The aim is to find the biaxial strain in the (001) plane that brings the mean nearest-neighbour distance of TaNb3AsP3 (Cm) to 2.490 Å within 0.003 Å. We calculate this with r2SCAN in VASP. We compute this quantity only at -4.5, -3, -1.5 and 0 %.

A first calculation at 0 % gives 2.544 Å. So far the value is too high. The known trend that stretching a crystal usually moves its atoms apart points toward −3 %, and the run there produces 2.507 Å.

Drawing a straight line through the two latest results places the target at about −4.4 %. At the nearest setting, −4.5 %, we find 2.490 Å. This run satisfies the tolerance and completes the search.

The following table collects every run in the order we carried it out.

```
strain (%)  mean nearest-neighbour distance (Å)
0                                         2.544
−3                                        2.507
−4.5                                      2.490
```